Here we look for a crystal with a band gap of 2.059 eV, within 0.100 eV, among 10 crystals that contain silver. One candidate at a time is calculated with HSE03 using VASP 6.6.1. For the geometry, the structures were taken as relaxed earlier with r2SCAN. To guide the choice, the table below gives the known mean atomic mass for every candidate.

| candidate | structure | mean atomic mass (u) |
|---|---|---|
| Ba2Cu3AgO4 | C2/m | 64 |
| Ag2CO3 | P6_3/mmc | 46 |
| Ag2PbO2 | C2/c | 91 |
| LiAgCl2 | R-3m | 46 |
| Li2AgBi | F-43m | 83 |
| NaAgCO3 | P6_3/mmc | 32 |
| Ag2Te | P2_1/c | 114 |
| ScAgTeS | I2_12_12_1 | 78 |
| KTlAg6Se4 | Cm | 101 |
| CrAgS2 | R3m | 56 |

Earlier results for crystals that contain silver show that those with a higher mean atomic mass mostly have a smaller band gap. We can use this to guide the choice.

1. The first candidate is CrAgS2, and its band gap comes out as 1.516 eV.
2. That falls short, so the next candidate is Ag2CO3, with a lower mean atomic mass of 46 u. Its result is 2.072 eV.

This crystal matches the target, which ends the search after two runs.